### Worked example: searching crystals that contain molybdenum for a given density of states near the Fermi level

The task is to find, among 13 crystals that contain molybdenum, a crystal whose density of states near the Fermi level is 0.45 states/eV per atom within 0.02 states/eV per atom. Each candidate is computed in turn with PBE in the unnamed code.

The mean nearest-neighbour distance of each candidate is known from earlier calculations and is listed in the table below.

```
candidate,mean nearest-neighbour distance (Å)
TaCo3Ir3Mo (Pm),2.601
VMoO5 (Amm2),1.868
TaCo3Ru3Mo (Pm),2.588
TiMn2Mo (Heusler),2.576
Mo3B (Cmcm),2.329
Ba2FeMoO6 (Fm-3m),2.157
VMoN2 (Pmm2),2.112
NbMoN2 (P-3m1),2.198
FeMoAs2 (Pmn2_1),2.465
WMo3N4 (P2/m),2.175
Ga3Mo2 (P4/m),2.580
Al2CuMo2 (I4mm),2.671
CoMo (CsCl type),2.600
```

To guide the choice, we use a trend from earlier results for crystals that contain molybdenum: those with a larger mean nearest-neighbour distance mostly have a higher density of states near the Fermi level. To start, we take VMoO5, which gives 0.36 states/eV per atom. As the value falls short of the target, the next candidate should have a larger mean nearest-neighbour distance. This is Ba2FeMoO6, at 2.157 Å, which gives 0.20 states/eV per atom. Here the rule of thumb fails: Ba2FeMoO6 lies further from the target, so more than mean nearest-neighbour distance matters. The search proceeds. To bring the value up, the next candidate has a larger mean nearest-neighbour distance: FeMoAs2 (2.465 Å). It returns 0.58 states/eV per atom. Drawing a straight line through the last two points suggests a mean nearest-neighbour distance of roughly 2.360 Å. We take Mo3B, with 2.329 Å, and obtain 0.67 states/eV per atom. Contrary to expectation, Mo3B takes us further from the target, a sign that mean nearest-neighbour distance is not all that counts. We continue searching. To bring the result down, the search picks a crystal with a smaller mean nearest-neighbour distance: WMo3N4 (2.175 Å). It gives 0.44 states/eV per atom. Here we have found the crystal in question, and no further run is needed.